# Which of the crystals of space group P-6m2 that contain arsenic had the formation energy we wanted

The search ran over 13 crystals of space group P-6m2 that contain arsenic, looking for a formation energy of -0.5852 eV/atom within 0.0700 eV/atom. Candidates were calculated one after another with PBEsol in Quantum ESPRESSO. Here is the volume per atom for each candidate, as known from earlier calculations.

| candidate | volume per atom (Å³) |
|---|---|
| Ni2AsBr | 15.8 |
| CsSr2AsI2 | 39.4 |
| CuSn4As3 | 22.7 |
| RbSr2AsI2 | 38.0 |
| ScAl2As3 | 18.7 |
| CsSr2AsCl2 | 33.1 |
| La2Be3As4 | 23.6 |
| KSr2AsBr2 | 33.1 |
| LaYBe3As4 | 22.4 |
| Cd2AsBr | 24.6 |
| Fe2AsBr | 16.6 |
| KSr2AsCl2 | 30.7 |
| NaSr2AsCl2 | 28.8 |

Earlier results for crystals of space group P-6m2 that contain arsenic showed that those with a larger volume per atom mostly had a lower formation energy. We used that to guide the choice. Our first calculation was for RbSr2AsI2 and gave a formation energy of -1.4680 eV/atom. That was too low, so the next crystal had a smaller volume per atom. It was NaSr2AsCl2, with 28.8 Å³, and it gave -1.6286 eV/atom. For NaSr2AsCl2 the value went the wrong way, which showed that volume per atom did not tell the whole story. The search continued. To bring the value up, the next pick had a smaller volume per atom. It was ScAl2As3, whose volume per atom was 18.7 Å³, and the result was -0.5760 eV/atom. That matched -0.5852 eV/atom, which made this the crystal we had been after.